The question is at which share of Ga replaced by Al the lattice parameter a of GaInN2 (R3m) reaches 3.3001 Å, within 0.0030 Å. We answer it with PET-OMAD-S calculations in UPET. We can only run the calculation at a fixed set of settings, namely 0, 33.3, 66.7 and 100 %.

Our first setting is 66.7 %, and it gives 3.3181 Å. That's over the target, and a single run doesn't show the direction. So we try 0 %, and that gives 3.3523 Å. We moved away from the target, so the next run is on the other side, at 100 %, giving 3.3003 Å. So the result falls within the tolerance, and the search is finished after three runs.